The biaxial strain in the (001) plane at which VMnO4 (Cmmm) has a strain normal to the plane of 1.2 % (tolerance 0.2 %) is determined from a series of PBE calculations with CP2K. Calculations are available only at -2, -1, +1 and +2 %.

At +1 %, the calculation yields −0.7 %. It is known that a crystal that is stretched in a plane usually gets thinner across it. As the value so far is too low, the search continued with −1 %. The result was 0.9 %.

The value moved toward the target without reaching it, so the setting is taken further, to −2 %. Result: 1.8 %. The search ends without a match. Settings −2 % and −1 % are neighbours and their results enclose 1.2 %, yet both fall outside the tolerance. Closest: −1 %, 0.9 %. Interpolated setting for the target: about −1.3 %.

Runs are tabulated below in the sequence in which they were performed.

```
strain (%)	normal strain (%)
1	-0.7
-1	0.9
-2	1.8
```